The question here is at which pressure the band gap of FeC5O5 (C2/c) reaches 3.651 eV, within 0.010 eV. We'll answer it with r2SCAN+D3(BJ) calculations in VASP 6.6.1. The runs are limited to 0, 1.5, 3 and 6 GPa, with nothing in between.

We start at 0 GPa and get 3.779 eV.

Here the first run already used the outermost setting and landed too high. With only one side left to try, we take 3 GPa, and the result is 3.652 eV.

This is close enough to 3.651 eV, within the tolerance, so the search is done after two runs.